Target: a density of states near the Fermi level of 0.37 states/eV per atom, within 0.01 states/eV per atom, for ZrCuSiAs (P4/nmm). Setting varied: thickness of a film with (100) faces. Method: r2SCAN in GPAW. The geometries used here were relaxed with PBEsol in an earlier step. No setting other than 3.6, 5.5, 7.3 and 9.1 Å can be run.

Starting at 7.3 Å, the value is 0.48 states/eV per atom. Above the target, and with one run the way to go is unclear. The run at 3.6 Å gives 0.59 states/eV per atom. The change went the wrong way, so the next run is at 9.1 Å, on the opposite side, yielding 0.37 states/eV per atom. The value falls within the tolerance, and no further runs are needed.